### Which biaxial strain in the (001) plane brings Li2AlGaO4 (C2/m) to the target band gap?

At which biaxial strain in the (001) plane does the band gap of Li2AlGaO4 (C2/m) come to 4.61 eV, within 0.01 eV? We answer this with PBE+D3 calculations in CP2K 2026.2. The settings we can compute are limited to -1, 0, +1 and +2 %.

The starting point is +2 %, with a result of 4.48 eV.
A first run at the outermost setting gave a value that was too low. The only way to go from there is toward the other end, so we tried 0 % next and got 4.61 eV.
That is within the tolerance, so the search stops here.